Using CP2K 2026.2 with optB88-vdW, we search for the share of K replaced by Ba giving K (bcc) a lattice parameter a of 5.246 Å, within 0.010 Å. We can run at 0, 25, 50, 75 and 100 % only.

At 100 %, the first result is 4.982 Å. Because the first run already sat at one end of the range and came out too low, the search can only move to one side. With 50 %, the result is 5.069 Å. Still short of the target, though in the right direction, we continue to 25 % and get 5.158 Å. The linear estimate from the last two runs is about 0 %. At 0 %, the nearest setting available, the result is 5.246 Å. Since this falls within the tolerance, no further run is needed.

Below is every run from this study, in chronological order.

```
share replaced (%)  a (Å)
100                 4.982
50                  5.069
25                  5.158
0                   5.246
```